## What biaxial strain in the (0001) plane brings SiO2 (P3_121) to the wanted strain normal to the plane

At which biaxial strain in the (0001) plane does the strain normal to the plane of SiO2 (P3_121) reach −0.16 %, within 0.04 %? Calculations with PBEsol in VASP answer this. Runs are possible at -2.4, -1.2, +1.2 and +2.4 % and at no other setting.

The first run, at +2.4 %, gives −0.32 %. The value so far is too low. Since a crystal that is stretched in a plane usually gets thinner across it, the next setting to try is −1.2 %, which gives 0.24 %. From a straight line through the two latest points, the target should be near +1.4 %. At +1.2 %, the nearest possible setting, we get −0.14 %. The search is therefore complete after three runs, with the result within the tolerance.